The objective was an in-plane stress of 2.49 GPa (tolerance 0.30 GPa) for Pt5RuSiGe2 (Pm), adjusted through the biaxial strain in the (100) plane. Runs were done in UPET 0.3.1 with PET-OMat-S. The calculations could be set up at -2, -1, +1 and +2 % and at no other settings.

A first calculation at -1 % returned -1.83 GPa.
The last result was too low. The next setting, +2 %, was chosen on the side indicated by the fact that more stretching needs more tensile stress. It gave 2.57 GPa.
The tolerance was met, and the search ended here.
An interpolation between the runs put exactly 2.49 GPa at approximately +1.95 %.